Finding the pressure that gives Cd4SnTe2S3 (I4mm) a chosen mean nearest-neighbour distance

In this part I wanted to find out at which pressure the mean nearest-neighbour distance of Cd4SnTe2S3 (I4mm) reaches 2.6712 Å, within 0.0005 Å. To answer this I ran calculations with r2SCAN in the unnamed plane-wave code. Runs were possible only at 0, 0.5, 1 and 1.5 GPa, so I had to choose from these values.

The first calculation was at 0 GPa, and the result was 2.6721 Å.

Because pressure usually brings the atoms closer together, and my value was too high, I tried 0.5 GPa next and obtained 2.6695 Å. So the search ended here. The settings 0 GPa and 0.5 GPa are next to each other, and their results bracket 2.6712 Å without either being close enough. I report 0 GPa as the closest, with 2.6721 Å. Drawing a straight line between the two results, I estimate that the target would be reached at about 0.17 GPa.